Using VASP with PBEsol, the search determines the biaxial strain in the (0001) plane at which the mean nearest-neighbour distance of Zr4N3 (R3m) equals 2.2651 Å, within a tolerance of 0.0010 Å. Runs are possible only at the following settings: -1.6, -0.8, 0, +0.8 and +1.6 %.

The first run, at 0 %, gives 2.2558 Å. The value obtained so far is too low. Because stretching a crystal usually moves its atoms apart, the search moves to +1.6 %, which gives 2.2689 Å. Following a straight line through the previous two runs, the target should lie near +1.14 %. The nearest setting that can be used is +0.8 %, and it yields 2.2624 Å. The settings +0.8 % and +1.6 % are neighbours among those available, and the target of 2.2651 Å lies between their results, yet neither result falls within the tolerance. The closest is +0.8 %, with 2.2624 Å. A straight line between the two results reaches the target at about +1.13 %.

Taken together, the runs described in this section are summarised below in the order in which they were made.

```
strain (%),mean nearest-neighbour distance (Å)
0,2.2558
1.6,2.2689
0.8,2.2624
```